This search targets a mean nearest-neighbour distance of 2.3965 Å (within 0.0050 Å) for Na2O (antifluorite) by varying the pressure. All runs use PBEsol in Quantum ESPRESSO 7.5. For this question I was limited to 0, 2.5, 5 and 7.5 GPa.

I begin at 2.5 GPa, where I find 2.3620 Å.

At this point my result was too low. It is known that pressure usually brings the atoms closer together, so the next setting I chose was 0 GPa, and it yielded 2.3988 Å.

This matches the target of 2.3965 Å within the tolerance, so I stopped the search after two runs.